### Which of the crystals of space group P4mm has the wanted minimum direct gap

Goal: among 11 crystals of space group P4mm, find one whose minimum direct gap is 2.72 eV within 0.09 eV. Calculations use r2SCAN+rVV10 in the unnamed code, one crystal at a time.

Earlier calculations provide the following values of formation energy for the candidates.

```json
[
  {"candidate": "Ba2TiPbO6", "formation energy (eV/atom)": -2.735},
  {"candidate": "LuCuCl2F2", "formation energy (eV/atom)": -2.544},
  {"candidate": "Sr2ZrHfO6", "formation energy (eV/atom)": -3.640},
  {"candidate": "CaTi2SnO6", "formation energy (eV/atom)": -2.970},
  {"candidate": "Sr2ZrTiO6", "formation energy (eV/atom)": -3.546},
  {"candidate": "Cu2Bi2SeSO2", "formation energy (eV/atom)": -0.802},
  {"candidate": "CaZnSn2O4", "formation energy (eV/atom)": -1.778},
  {"candidate": "Ba2GeSnF8", "formation energy (eV/atom)": -3.321},
  {"candidate": "LaBiI2O2", "formation energy (eV/atom)": -2.215},
  {"candidate": "Sr2ZrSnO6", "formation energy (eV/atom)": -3.077},
  {"candidate": "Ca2GeSnF8", "formation energy (eV/atom)": -3.221}
]
```

Earlier results show a trend for crystals of space group P4mm. A higher formation energy usually comes with a smaller minimum direct gap. We choose candidates with this in mind.

We calculate Ba2TiPbO6 first and get 2.05 eV. That falls short. A lower formation energy should help, so we take Ca2GeSnF8 with -3.221 eV/atom. It yields 4.15 eV. A straight line through the last two results puts the target at a formation energy of about -2.890 eV/atom. Of the remaining crystals, CaTi2SnO6 comes nearest (-2.970 eV/atom). It gives 2.67 eV. This is the crystal we wanted. We stop here.